Among 15 crystals of space group Pm, a crystal is sought whose band gap equals 4.02 eV to within 0.10 eV. Candidates are calculated one after the other with LDA in CP2K 2026.2. Prior to these calculations, all structures were relaxed with r2SCAN. The known mean atomic masses of the candidates are listed in the table below.

| candidate | mean atomic mass (u) |
|---|---|
| Ti4AlSi3 | 37.84 |
| InAg | 111.34 |
| Si5GeN8 | 23.22 |
| AlGa2BN4 | 29.16 |
| SiGe3Sn2N8 | 42.53 |
| AlIn3N4 | 53.43 |
| Bi4I3BrO4 | 113.38 |
| Si4Ge3Pb4C5 | 76.19 |
| AlAg | 67.43 |
| In2AsP | 83.88 |
| Al2GaIn5Sb2N6 | 64.08 |
| Si3Ge3N8 | 29.59 |
| ScZrAg3Hg3 | 132.69 |
| AlGaIn2N4 | 47.80 |
| Y2Al3B3N8 | 25.20 |

In earlier results for crystals of space group Pm, the mean atomic mass and the band gap mostly move in opposite directions: a higher mean atomic mass goes with a smaller band gap. This is used to select candidates.

The search begins with AlGa2BN4, which gives 2.55 eV. Since the value is too low, a candidate with a lower mean atomic mass follows, namely Si5GeN8 with 23.22 u. The calculation gives 3.98 eV. This identifies the crystal sought, after two runs.